The task: find the biaxial strain in the (10-10) plane that gives WS2 (R3m) a band gap of 0.90 eV, within 0.01 eV. We use PBE+D3(BJ) in the unnamed code. The available runs use -2, -1, 0, +1 and +2 %, and nothing lies in between.

At +2 %, the first calculation yields 1.00 eV. The search starts at the end of the available range, but the value there is too high. As a result, every remaining candidate lies on one side, and +1 % comes next. It yields 0.96 eV. The direction is right, the step too small. At 0 %, further along, we obtain 0.90 eV. With this value inside the tolerance, no further run is needed.

All runs from the steps above appear in the table below, in the sequence in which they take place.

\begin{tabular}{lr}
\hline
strain (\%) & band gap (eV) \\
\hline
2 & 1.00 \\
1 & 0.96 \\
0 & 0.90 \\
\hline
\end{tabular}